Finding a target electron affinity among single layers that contain selenium

This section looks for an electron affinity of 5.5 eV, within 0.1 eV, among 9 single layers that contain selenium. We compute the electron affinity of each candidate separately, with r2SCAN in GPAW. A separate relaxation with PBE gave the crystal structures used here.

For each candidate, the band gap is known from earlier work. The table collects these results.

```
candidate    band gap (eV)
ZrHfSe2S2              0.9
PtPbSe4                0.2
GaGeBiSe4              0.7
GeBiSbSe4              1.0
Sc2Te2Se               0.7
Zr2Se3S                0.9
TiTeSe                 0.5
ZrHf3Te4Se4            0.5
Mo3Se2S4               1.7
```

In earlier results for single layers that contain selenium, the band gap and the electron affinity mostly move in opposite directions. A larger band gap thus points to a smaller electron affinity. This guides the choice.

The search begins with ZrHf3Te4Se4, which gives an electron affinity of 4.8 eV. This lies below the target. We therefore try PtPbSe4, whose band gap is smaller, at 0.2 eV. Its result is 5.4 eV. This crystal meets the target of 5.5 eV. No more candidates need testing.